# Locating a required formation energy among crystals of space group C2/m

Find, among 9 crystals of space group C2/m, one with a formation energy of -2.353 eV/atom within 0.090 eV/atom. Each candidate is calculated in turn with LDA in SIESTA.

Below, mean nearest-neighbour distance for each candidate, taken from earlier calculations.

| candidate | mean nearest-neighbour distance (Å) |
|---|---|
| RhAsSe3 | 2.48 |
| SrW2O6 | 1.96 |
| Cs5KCl6 | 3.35 |
| Nb2PdS6 | 2.39 |
| NbPt2Se6 | 2.53 |
| Ge2OF5 | 1.84 |
| ZnSiO3 | 1.75 |
| Zn2GeSnO6 | 1.91 |
| SiSn3Se8 | 2.57 |

Use the trend found earlier for crystals of space group C2/m: a larger mean nearest-neighbour distance mostly means a higher formation energy. We start with ZnSiO3: -2.469 eV/atom. Since the value is too low, Ge2OF5 follows, its mean nearest-neighbour distance being larger at 1.84 Å. It yields -2.416 eV/atom. Its value matches -2.353 eV/atom within the tolerance, so this is the crystal looked for.